# Search over pressure for a target density of Fe2SeS (P-6m2)

For Fe2SeS (P-6m2), the pressure is varied until the density is within 0.010 g/cm³ of 7.594 g/cm³. All runs use LDA in the unnamed plane-wave code. Calculations are available only at 0, 2, 4 and 6 GPa.

The first run, at 0 GPa, gives 7.476 g/cm³. Value so far: too low. Physically, pressure raises the density. The search therefore moves to 2 GPa, with the result 7.551 g/cm³. A linear estimate based on the last two runs gives 3.1 GPa. The closest available setting is 4 GPa. It yields 7.623 g/cm³. Result: no setting within the tolerance. Neighbouring settings 2 GPa and 4 GPa give values on either side of 7.594 g/cm³. The nearer one is 4 GPa, at 7.623 g/cm³. Interpolating linearly, 7.594 g/cm³ would be reached at about 3.2 GPa.